**The density of crystals that contain platinum and the search for a wanted value**

Among 11 crystals that contain platinum, we look for one whose density comes to 18.2 g/cm³ within 0.5 g/cm³, calculating the density with SevenNet-l3i5 in SevenNet 0.13.0 for one candidate after another. What is known in advance is the mean atomic mass of each candidate, set out below.

```
candidate,structure,mean atomic mass (u)
CoPtO2,R-3m,71.5
ZnPt3,Cu3Au type,162.7
CoNiPt4,P4/mmm,149.7
SmPtSi3,I4mm,85.9
CoNiPt6Si8,Cm,94.5
CoPtRu2Si8,R3m,56.7
Ni3Pt,R-3m,92.8
Cu2PtRh,R3m,106.3
Nb2NiPtSi2,P2_1/m,82.6
Au3Pt,Cu3Au type,196.5
Sr2PtSO6,C2/m,49.8
```

Previous calculations on crystals that contain platinum indicate that the density is mostly higher where the mean atomic mass is higher. This relation, limited to crystals that contain platinum, is used to choose the next candidate.

The search starts with Ni3Pt, and the result is 12.3 g/cm³. This is too low, so a crystal with a higher mean atomic mass comes next: CoNiPt4, whose mean atomic mass is 149.7 u. It gives 18.0 g/cm³. The value lies within the tolerance, so this is the crystal the search was meant to find.